### Crystal selection by band gap among crystals of space group Pmn2_1

Objective: identify which of 8 crystals of space group Pmn2_1 has a band gap of 1.499 eV, within 0.050 eV. The band gap is calculated for one candidate at a time with HSE06 in VASP 6.6.1. Structures used in these calculations had been relaxed with PBEsol. The following table gives the mean atomic mass of every candidate, which is available in advance.

```
candidate   mean atomic mass (u)
Cd2SeS                     83.96
Au3PS4                     93.77
Al2AsP                     39.96
AgBiPCl                    95.82
GaAgSe2                    83.88
MgCu2SiSe4                 61.92
Al2SbAs                    62.66
In2SeS                     85.17
```

Earlier results for crystals of space group Pmn2_1 show that those with a higher mean atomic mass mostly have a smaller band gap. This guides the choice of candidates.

1. Starting with MgCu2SiSe4, the calculation yields a band gap of 2.130 eV.
2. Since the value exceeds the target, the search moves to a higher mean atomic mass. GaAgSe2, at 83.88 u, gives 0.000 eV.
3. From a linear estimate, the target corresponds to a mean atomic mass near 68.43 u. Al2SbAs, with 62.66 u, is the nearest remaining choice and gives 1.525 eV.

The value lies within the tolerance around the target of 1.499 eV, so this crystal is the one sought.